Finding a crystal with a set band gap among films that contain sodium

We search 11 films that contain sodium for a band gap of 4.3 eV, within 0.2 eV, running LDA in SIESTA for one candidate at a time.

For each candidate, the mean nearest-neighbour distance from earlier calculations is listed here.

```
candidate,crystal structure,film,mean nearest-neighbour distance (Å)
Na2AgCl3(001),–,"8 Å, Na at the surface",2.6775
NaBiF4(11-20),R-3m,6.0 Å,2.2483
NaSnP(11-20),P6_3mc,7.7 Å,2.6321
Na3Li2Cl5(001),–,"14 Å, Li at the surface",2.5674
Na3Bi(10-10),–,"9 Å, Na at the surface",2.9943
Na11Ag4Bi5(110),–,"13 Å, Ag at the surface",3.0180
Na11Au4Bi5(110),–,"13 Å, Au at the surface",2.9932
NaCl(001),–,"14 Å, Na at the surface",2.7124
NaLiFe2As2(100),–,"8 Å, Na at the surface",2.4113
NaTlF2(11-20),R-3m,3.5 Å,2.2098
KNa2Bi(10-10),–,"9 Å, K at the surface",3.0335
```

Among films that contain sodium, a larger mean nearest-neighbour distance has mostly gone with a smaller band gap in earlier results, and this guides which candidate we try. Candidate one: NaBiF4(11-20). Result: 3.6 eV. Because the result is too low, NaTlF2(11-20) is calculated next. Its mean nearest-neighbour distance of 2.2098 Å is smaller, and it yields 4.2 eV. This is the crystal we were looking for, so the search ends here.